## Screening crystals of three elements for a target mean nearest-neighbour distance

Calculations with rev-vdW-DF2 in VASP 6.6.1 were made, one candidate at a time, to find which of 9 crystals of three elements reached a mean nearest-neighbour distance of 2.537 Å, within 0.040 Å. The following table lists the known mean atomic mass of each candidate.

| candidate | mean atomic mass (u) |
|---|---|
| HfPtTe4 (P2/m) | 147.33 |
| CrWS4 (P-6m2) | 60.68 |
| BePbS2 (P3m1) | 70.08 |
| PdBrCl (R-3m) | 73.92 |
| H2SO4 (P2_12_12_1) | 14.01 |
| BiSb3S6 (R3m) | 76.66 |
| ZrSiC2 (R3m) | 35.83 |
| As4SeO (Pc) | 65.78 |
| Sb2TeO2 (R3m) | 80.62 |

For crystals of three elements, a higher mean atomic mass had mostly coincided with a larger mean nearest-neighbour distance in earlier results, so candidates were selected with this in mind.

For the first candidate, ZrSiC2, the calculation gave a mean nearest-neighbour distance of 1.800 Å. To bring the value up, the search moved to a higher mean atomic mass: Sb2TeO2, with 80.62 u, gave 2.496 Å. This was too low, so a crystal with a higher mean atomic mass was tried next: HfPtTe4, with a mean atomic mass of 147.33 u. It gave 2.775 Å. No candidate was found to meet the requirement. From the computed values and the search rule, the mean atomic mass of the wanted crystal was expected to lie between 80.62 u and 147.33 u. None of the candidates not yet calculated fell there. The best result remained 2.496 Å, obtained for Sb2TeO2, after three runs in total.